The question is which share of Zn replaced by Mg brings the band gap of ZnSe (wurtzite) to 1.76 eV, with a tolerance of 0.06 eV. It is answered with PBEsol calculations in VASP. The available settings are limited to 0, 25, 50, 75 and 100 %.

The initial run is at 75 %. It gives 2.01 eV. The result lies above the target. With only one run the trend is unknown, so 50 % is tried next and gives 1.75 eV. The value falls inside the tolerance, which ends the search. An interpolation between the runs puts the exact value of 1.76 eV at about 51.0 %.